### Search over biaxial strain in the (001) plane for a target strain normal to the plane of Nb2AsP (Pc)

The strain normal to the plane of Nb2AsP (Pc) was to be brought to 1.735 %, within 0.300 %, by choice of the biaxial strain in the (001) plane. The runs used MACE-MPA-0 in MACE 0.3.16. Runs were possible only at the following settings: -3, -1.5, +1.5 and +3 %.

The first run, at +3 %, gave -2.574 %. Because a crystal that is stretched in a plane usually gets thinner across it and the value so far was too low, the setting -1.5 % was tried next. It gave 1.567 %. The result fell within the tolerance, and no further runs were needed.